Change in volume per atom of chlorine-doped crystals: search for a target value

This section searches 12 chlorine-doped crystals for a change in volume per atom of 9.04 %, within 0.20 %. Calculations are done individually with the unnamed code, using r2SCAN.

Values of distance to the site's neighbours for each candidate, from earlier calculations, are listed below.

```
candidate   crystal structure                      defect  mean distance to neighbours (Å)
KYS2                     R-3m  Cl-doped, cell of 52 atoms                             2.93
Ta2O5                    Cmmm  Cl-doped, cell of 28 atoms                             2.47
TiNbS4                   Cmmm  Cl-doped, cell of 24 atoms                             2.75
BaScCuSe3                Cmcm  Cl-doped, cell of 36 atoms                             2.83
ZnAg2GeSe4                I-4  Cl-doped, cell of 32 atoms                             2.71
InCuSe2                 I-42d  Cl-doped, cell of 32 atoms                             2.82
RbLuSO                    R3m  Cl-doped, cell of 28 atoms                             2.76
RbCa2AsSe               I-4m2  Cl-doped, cell of 25 atoms                             2.72
MnHO2                  P2_1/c  Cl-doped, cell of 32 atoms                             1.94
HfCu2Se3                 C2/m  Cl-doped, cell of 24 atoms                             2.88
In2CO                    P3m1  Cl-doped, cell of 36 atoms                             2.69
TiC                 rock salt  Cl-doped, cell of 54 atoms                             2.36
```

For chlorine-doped crystals, earlier results indicate that a larger distance to the site's neighbours mostly goes with a smaller change in volume per atom. The next candidate is chosen on this basis.

Starting with Cl-doped In2CO, the result is 3.69 %. Below target. Next is Cl-doped MnHO2, with a smaller distance to the site's neighbours (1.94 Å). Result: 8.94 %. This is the required crystal. The search is complete after two runs.